Search over biaxial strain in the (100) plane for ZrSiO4 (I4_1/amd), target volume per atom 11.31 Å³ within 0.05 Å³, using rigid-ion Morse in LAMMPS. Runs are possible only at -1.5, 0, +1.5 and +3 %.

Run 1, at 0 %, gives 10.92 Å³. The value is too low. Since stretching a crystal usually gives it more volume, the next setting is +3 %, which gives 11.41 Å³.

Between 0 % and +3 % the target is crossed. Next +1.5 %, giving 11.16 Å³. +1.5 % and +3 % are neighbouring settings, and the target of 11.31 Å³ falls between their results, yet neither result is within tolerance. The search ends without a match. The closest result is 11.41 Å³, for +3 %. Linear interpolation puts the target at about +2.4 %.